### Matching a wanted elastic constant C11 within a set of crystals of four elements

The task is to find, among 12 crystals of four elements, a crystal with an elastic constant C11 of 57 GPa, within 10 GPa. We calculate the elastic constant C11 for one candidate after another, with MACE-MPA-0 in MACE.

From earlier calculations, the mean nearest-neighbour distance of each candidate is already known. The values are listed below.

| candidate | structure | mean nearest-neighbour distance (Å) |
|---|---|---|
| Mg4SiGeO8 | F-43m | 1.8375 |
| VCr2WN4 | P3m1 | 2.0622 |
| ZrNiPtSi2 | I-4m2 | 2.4533 |
| CaPt3PbO8 | R3m | 2.0996 |
| LaSc2GaO6 | R3 | 2.0652 |
| Ca2TaAlO6 | P4/mmm | 2.0543 |
| Li2ScTaCo4 | R-3m | 2.4922 |
| Y2Ni3SbCl | R3m | 2.5585 |
| Ba2NbSnO6 | I4/m | 2.2506 |
| Al2In2S3O3 | R3 | 2.1621 |
| CdSnTeS | R3m | 2.8934 |
| ZnSiBi2O6 | R3 | 1.9554 |

The choice is guided by what earlier results show for crystals of four elements. Within this group, a larger mean nearest-neighbour distance mostly comes with a lower elastic constant C11.

We start the search with Mg4SiGeO8 and obtain 272 GPa.

We are above the target, and a crystal with a larger mean nearest-neighbour distance comes next: ZrNiPtSi2, at 2.4533 Å. Its result is 236 GPa.

This is too high, so we turn to a crystal with a larger mean nearest-neighbour distance: CdSnTeS, whose mean nearest-neighbour distance is 2.8934 Å. It gives 57 GPa.

This crystal is the one we were looking for, so the search ends here.